Among 16 crystals that contain lutetium, we look for one with a density of 6.43 g/cm³, within 0.10 g/cm³, calculating each candidate separately with r2SCAN in VASP.

The known values of the mean atomic mass for all candidates are as follows.

| candidate | structure | mean atomic mass (u) |
|---|---|---|
| LaLuRu6Si4 | P6/mmm | 86 |
| LuPb2AsO6 | P4/mmm | 76 |
| LaLuBiP | R3m | 138 |
| LuScO3 | R3m | 54 |
| LuY2Cd3 | P-3m1 | 115 |
| LuHg | CsCl type | 188 |
| LuBi2IO4 | P4/mmm | 98 |
| NaLuCo4O8 | F-43m | 40 |
| LuScO3 | R3c | 54 |
| LuScO3 | R-3c | 54 |
| LuScO3 | R3 | 54 |
| LuTaO4 | I4_1/amd | 70 |
| LuAl3 | P6_3/mmc | 64 |
| LaLuIn2O6 | I-42m | 64 |
| LuB2 | P6/mmm | 66 |
| LuPd2Si2 | I4/mmm | 89 |

Earlier results indicate that, for crystals that contain lutetium, the density is mostly higher where the mean atomic mass is higher. The choice of candidates follows this pattern.

We start with LuScO3 (R3m), which gives 6.72 g/cm³. The result lies above the target. The next candidate therefore has a lower mean atomic mass: NaLuCo4O8, at 40 u, which gives 6.45 g/cm³. That matches the target of 6.43 g/cm³, so this is the crystal that was sought.